Target: a density of 5.900 g/cm³ ± 0.010 g/cm³ for PdSeS (Pca2_1). Parameter varied: strain along [010] under uniaxial stress. Method: rev-vdW-DF2, VASP. No setting other than -3, -1.5, 0, +1.5 and +3 % can be used in the runs.

At 0 % the first result is 5.963 g/cm³. At this stage the result is too high, and stretching a crystal usually lowers its density. Setting +3 % is therefore run next. It gives 5.843 g/cm³.

Estimate (straight line through the last two runs): about +1.6 %. Next run at +1.5 %, nearest available. Result: 5.901 g/cm³. The value is within the tolerance, which ends the search after three runs.

The runs described above are listed below in the order in which they were carried out.

| strain (%) | density (g/cm³) |
|---|---|
| 0 | 5.963 |
| 3 | 5.843 |
| 1.5 | 5.901 |